Target mean nearest-neighbour distance of GaAs (wurtzite): scan over shear strain between [11-20] and [1-100]

Calculations with r2SCAN in GPAW were used to find the shear strain between [11-20] and [1-100] giving GaAs (wurtzite) a mean nearest-neighbour distance of 2.4560 Å, within 0.0010 Å. Only the settings 0, +2.25, +4.5 and +6.75 % were available for the runs.

A first run at +2.25 % gave 2.4485 Å. The result fell short of the target, but a single run gave no direction. A second run at +4.5 % gave 2.4414 Å. From the last two runs, a linear estimate pointed to about -0.1 %. At 0 %, the nearest setting available, the result was 2.4563 Å. That met the target of 2.4560 Å within the tolerance, so the search stopped.